We are given 11 crystals of three elements and need one with a mean nearest-neighbour distance of 2.3182 Å, to within 0.0300 Å. Candidates are calculated one by one using PBEsol in VASP. Already available for each candidate is its mean atomic mass, as listed here.

```
candidate     structure  mean atomic mass (u)
AlBiO3              R32                 56.79
MgHgTe2            R-3m                120.02
AlIn3Sb4           Pmm2                107.31
YPtP       half-Heusler                104.99
Li2FeS3            C2/m                 27.65
NbV5Pt2           P-4m2                 92.22
Zr3NbO8            R-3m                 41.21
Na3InS2            Pmmm                 41.32
Pt3Ru3W2          P-6m2                157.02
B5P4N                Cm                 19.20
Hf2SiC           P4/mmm                 99.27
```

Here we rely on earlier results for crystals of three elements, in which a higher mean atomic mass mostly goes together with a larger mean nearest-neighbour distance.

1. We begin with NbV5Pt2 and obtain 2.4668 Å.
2. To bring the value down, Na3InS2 is calculated (mean atomic mass 41.32 u, lower): 2.6456 Å.
3. Here the rule of thumb fails: Na3InS2 lies further from the target, so more than mean atomic mass matters. The search proceeds. To bring the result down, the search picks a crystal with a lower mean atomic mass: B5P4N (19.20 u). It gives 1.8092 Å.
4. A straight line through the last two results puts the target at a mean atomic mass of about 32.66 u. Of the remaining candidates, Li2FeS3 (27.65 u) comes nearest and gives 2.3315 Å.

With this crystal the search ends after four runs.